## The density of Ni2Pt (Immm) and the strain along [100] under uniaxial stress that delivers it

The question is simple: for which strain along [100] under uniaxial stress does the density of Ni2Pt (Immm) come to 14.409 g/cm³, within a margin of 0.009 g/cm³? Calculations with PBEsol in the unnamed code supply the answer. Any answer has to come from a short list, since runs are available at -3, -2, -1 and 0 % and nowhere in between.

The first run, at 0 %, gives 14.305 g/cm³. Because stretching a crystal usually lowers its density, a value that is too low points towards −1 %. Running that setting yields 14.358 g/cm³. On a straight line through the last two points, the target falls at about −2.0 %. The closest setting we can use is −2 %, and it yields 14.415 g/cm³. That meets the target: at −2 %, the result is 14.415 g/cm³, close enough to 14.409 g/cm³, after three runs.